Looking for the strain along a shortest lattice vector under uniaxial stress that puts the band gap of Hf3TeSe5 (single layer) at 0.228 eV to within 0.008 eV, using PBE calculations in GPAW 26.7.0. The available settings are limited to -1.6, -0.8, 0, +0.8 and +1.6 %, and the answer must be sought among these.

We started at +1.6 % and got 0.391 eV. Since the first run already used an extreme setting and its value was too high, the search can only move one way. 0 % is next and gives 0.375 eV. Right direction, not far enough yet. Next is −1.6 %: 0.231 eV. That is within the tolerance, so the search stops here after three runs.